Problem: at which biaxial strain in its plane does the ionisation energy of ZrHfSnS6 (single layer) reach 6.777 eV, to within 0.020 eV? We answer this with PBEsol calculations in Quantum ESPRESSO. The crystal structures had been relaxed with PBE before these calculations. Keep in mind that calculations are available only at -1.2, 0, +1.2 and +2.4 %, so the answer has to be one of these settings.

Starting at 0 %, we find 6.649 eV. The result falls short of the target. A second point is needed to see the trend, and at +2.4 % we find 6.813 eV. We now know the target lies between 0 % and +2.4 %. Trying +1.2 % in that interval, we find 6.736 eV. Neither +1.2 % nor +2.4 % gives a result within the tolerance, although the target of 6.777 eV lies between them and they are adjacent settings. The closest result is the one for +2.4 %, namely 6.813 eV. A straight-line estimate between the two places the target at about +1.8 %.